The question was what pressure brings the density of Ta2Nb3As5 (C2/m) to 9.387 g/cm³, give or take 0.030 g/cm³. I searched for the answer with r2SCAN in the unnamed plane-wave code. I can't choose the setting freely. The runs can be done at 0, 3, 6 and 9 GPa and at no other values.

Starting at 0 GPa, I got a value of 8.958 g/cm³. The last result was too low, and since pressure raises the density, 3 GPa was the sensible next setting. That run gave 9.177 g/cm³.

A linear estimate from the two latest runs gives about 5.9 GPa. The nearest available setting is 6 GPa, and there the result was 9.381 g/cm³. This is close enough to 9.387 g/cm³, and the search ended with that run.